This search goes through 13 crystals that contain copper looking for a transverse speed of sound of 2.59 km/s (tolerance 0.03 km/s). Each candidate is calculated on its own, using EAM in LAMMPS 22 Jul 2025.

For guidance, the mean atomic mass of each candidate, already known:

```
candidate           mean atomic mass (u)
CuAgPt2 (P4/mmm)                  140.39
FeCu3 (P4/mmm)                     61.62
CoNiCu (Imm2)                      60.39
AlCuPt2 (P3m1)                    120.17
TiCuW (P4/nmm)                     98.42
Ni2CuPt12 (I4/m)                  168.13
Cu3Pt (Cu3Au type)                 96.43
CoCu5 (P-3m1)                      62.78
Co5Cu3 (R-3m)                      60.66
Ni2CuAu5 (P2/m)                   145.72
NiCuPt (P3m1)                     105.77
Co2CuAg (P4mm)                     72.32
Ni2Cu5 (C2/m)                      62.16
```

For crystals that contain copper, past results show mean atomic mass and transverse speed of sound mostly moving in opposite directions: a higher mean atomic mass, a lower transverse speed of sound. That steers the search.

1. Starting with CuAgPt2: 2.01 km/s.
2. Below target. Next is Co2CuAg, with a lower mean atomic mass (72.32 u). Result: 2.20 km/s.
3. Too low, so we chose CoNiCu, with a lower mean atomic mass of 60.39 u. It gives 2.83 km/s.
4. A straight line through the last two results puts the target at a mean atomic mass of about 64.93 u. Of those left, CoCu5 (62.78 u) is closest, and it gives 2.41 km/s.
5. That falls short. Trying a lower mean atomic mass with Co5Cu3 (60.66 u) gives 2.65 km/s.
6. Too high, so we chose Ni2Cu5, with a higher mean atomic mass of 62.16 u. It gives 2.57 km/s.

That matches 2.59 km/s within the tolerance, so this is our crystal.